In this exercise we ask at which strain along [010] under uniaxial stress the transverse strain of TiAl2 (Cmmm) reaches 0.55 %, within 0.05 %. We answer the question with PET-OMAD-S calculations in UPET. The set of possible settings is fixed: runs can be made at -2, -1, +1 and +2 %, but not at any other value.

A first run at +2 % gives a value of −0.47 %. Our current result is too low, and we know that a crystal that is stretched in one direction usually shrinks across it. This tells us which side of the range to search, and the next run, with −1 %, gives 0.26 %. Fitting a straight line through the last two runs, we expect the target at about −2.2 %, so the next run is at −2 %, the nearest possible setting. It gives 0.55 %. This lies within the tolerance of the target, so the search ends here.